The task is to find the share of Si replaced by Ge at which the mean nearest-neighbour distance of Mg2Si (antifluorite) reaches 2.7463 Å, within 0.0008 Å. This is determined by calculations with PBEsol in Quantum ESPRESSO 7.5. Calculations are available only at the following settings: 0, 25, 50, 75 and 100 %.

The search starts at 25 %, with a result of 2.7404 Å. The value lies below the target. To fix the direction, a further run at 50 % is made. It gives 2.7430 Å. A linear estimate from the last two points puts the target near 82 %. The run at 75 %, the closest available setting, gives 2.7467 Å. This meets the target of 2.7463 Å within the tolerance, and the search stops here.

The table below gives the complete sequence of runs.

| share replaced (%) | mean nearest-neighbour distance (Å) |
|---|---|
| 25 | 2.7404 |
| 50 | 2.7430 |
| 75 | 2.7467 |